### Tuning the mean nearest-neighbour distance of Nb3VCN3 (Pmm2) by strain along [010] under uniaxial stress

This page records a search for the strain along [010] under uniaxial stress that brings the mean nearest-neighbour distance of Nb3VCN3 (Pmm2) to 2.111 Å (tolerance 0.001 Å), using PET-OMAD-S as implemented in UPET. The setting may take the values -2, -1, 0, +1 and +2 % and no others.

At 0 %, the initial calculation yields 2.117 Å. The result up to this point is too high. Given that stretching a crystal usually moves its atoms apart, the setting −2 % is taken next, and it gives 2.101 Å. From a linear estimate based on the last two runs, about −0.7 % is expected to give the target. The calculation is therefore run at −1 % and returns 2.111 Å. As this lies within the tolerance around the target value, 2.111 Å, the search stops here after three runs.